**A target minimum direct gap among films with (110) faces**

The search looks among 15 films with (110) faces for one with a minimum direct gap of 5.24 eV, within 0.20 eV. Each candidate is calculated in turn with HSE06 in the unnamed code. The table lists the candidates with their mean nearest-neighbour distance. The values come from earlier calculations.

```
candidate      crystal structure    film  mean nearest-neighbour distance (Å)
ZrO2(110)                 P2_1/c  10.9 Å                               2.0359
Ga2GeTe(110)               I-42d   8.4 Å                               2.5143
Mg2SbN3(110)              Cmc2_1  10.2 Å                               1.9726
Ca2Ge3O8(110)               C2/m   5.1 Å                               1.8335
YTaO4(110)                  C2/c   4.7 Å                               1.9284
ZnMoO4(110)                 P2/c   3.6 Å                               1.7715
CdSiP2(110)                I-42d  10.0 Å                               2.2978
Ti3Pb2O8(110)               C2/m  10.6 Å                               1.9279
ScTaO4(110)                 P2/c   3.7 Å                               1.9371
Sr2ZnAsP(110)             Cmc2_1   4.1 Å                               2.5824
La2SeNF(110)                C2/m  11.4 Å                               2.4545
ZnCN2(110)                 I-42d   9.3 Å                               1.3942
CdSn4Se5(110)               I4/m  13.2 Å                               2.7230
AuSbTe(110)                 C2/c  12.6 Å                               2.6959
MgHgTe2(110)               I-42d  11.4 Å                               2.7699
```

The search was guided by earlier results for films with (110) faces. In these, the minimum direct gap is mostly smaller where the mean nearest-neighbour distance is larger.

The search starts with La2SeNF(110). The result is 3.08 eV. The result is below the target. So the next candidate has a smaller mean nearest-neighbour distance: ScTaO4(110), at 1.9371 Å. It gives 5.41 eV. The crystal meets the condition. The search took two runs.